# Screening of crystals of space group P-3m1 for a chosen value of the band gap

Using VASP 6.6.1 at the HSE06 level, I search 13 crystals of space group P-3m1 for a band gap of 2.6 eV, with a tolerance of 0.2 eV, calculating one candidate at a time. All structures were relaxed with PBEsol prior to the calculations reported here. Below, the candidates are listed with their mean atomic mass, which is already known.

<table>
<tr><th>candidate</th><th>mean atomic mass (u)</th></tr>
<tr><td>Li2CuBr3</td><td>52.9</td></tr>
<tr><td>Rb4HfPtBr12</td><td>93.0</td></tr>
<tr><td>Mg3Te2S</td><td>60.0</td></tr>
<tr><td>Sn3Te2Se</td><td>115.1</td></tr>
<tr><td>Cd3Te2Se</td><td>111.9</td></tr>
<tr><td>In2O3</td><td>55.5</td></tr>
<tr><td>Ce2TiO6</td><td>47.1</td></tr>
<tr><td>Pb3Te2Se</td><td>159.3</td></tr>
<tr><td>Ca3Bi2</td><td>107.6</td></tr>
<tr><td>Cd3TeSe2</td><td>103.8</td></tr>
<tr><td>Pb2SeS</td><td>131.4</td></tr>
<tr><td>Lu2O3</td><td>79.6</td></tr>
<tr><td>BaCaLi2Bi2</td><td>101.5</td></tr>
</table>

Among crystals of space group P-3m1, a higher mean atomic mass has mostly gone with a smaller band gap in earlier results, and I rely on this to choose among the candidates.

The first candidate is Cd3Te2Se, for which I obtain 0.0 eV.

Since the value is too low, the next candidate should have a lower mean atomic mass. I take Mg3Te2S (60.0 u), which yields 1.1 eV.

With the result below the target, I move to Ce2TiO6, whose mean atomic mass of 47.1 u is lower. The calculation gives 2.5 eV.

I therefore take this crystal as the one I was looking for, since its result meets the target within the tolerance. In total I made three runs.